The mean nearest-neighbour distance of Al3SbAs2 (P3m1) as a function of the biaxial strain in the (11-20) plane

We seek the biaxial strain in the (11-20) plane at which Al3SbAs2 (P3m1) attains a mean nearest-neighbour distance of 2.4680 Å, within 0.0030 Å, using PBE calculations in GPAW 26.7.0. Calculations are, however, available only at -4.5, -3, -1.5 and 0 %, so the answer must be drawn from these settings alone.

Starting at 0 %, one obtains 2.5152 Å. It is known that stretching a crystal usually moves its atoms apart. As the result obtained so far is too high, the search moves accordingly to −1.5 %, where the value is 2.4916 Å. Taking the last two results to lie on a straight line gives an estimate of about −3.0 %, and the run is made at the nearest available setting, −3 %. It gives 2.4697 Å. With the target met to within the tolerance, nothing further is required.